A target net spin moment per atom among crystals of space group Cmmm that contain cobalt

Suppose we want a crystal with a net spin moment per atom of 0.395 μB, give or take 0.070 μB, among 11 crystals of space group Cmmm that contain cobalt. We calculate the net spin moment per atom of the candidates one by one with PBE, using VASP.

We begin with what earlier calculations tell us: the volume per atom of every candidate, shown in the table below.

| candidate | volume per atom (Å³) |
|---|---|
| YCoSn4 | 23.37 |
| Fe3Co2NiSn6 | 17.66 |
| Fe3Co | 11.50 |
| La3Co2Ni11Si2 | 14.44 |
| FeCoPd2 | 13.60 |
| Al6CoIr5 | 13.43 |
| Mn2Co2N | 10.39 |
| Fe2CoCu | 11.57 |
| La3Mn2Ga6Co7 | 16.05 |
| LuCoSn4 | 22.85 |
| CoCu2Ag | 13.25 |

Among crystals of space group Cmmm that contain cobalt, earlier results show that the net spin moment per atom is mostly smaller when the volume per atom is larger. This guided which candidate we tried. First we calculate Al6CoIr5, which gives 0.052 μB. Since we are below the target, we look for a smaller volume per atom. For Fe2CoCu it is 11.57 Å³, and the result is 1.667 μB. A straight line through the last two results puts the target at a volume per atom of about 13.03 Å³. Of the candidates left, CoCu2Ag comes nearest, with 13.25 Å³, and it gives 0.375 μB. So this is the crystal that was sought, and the search ends at this point.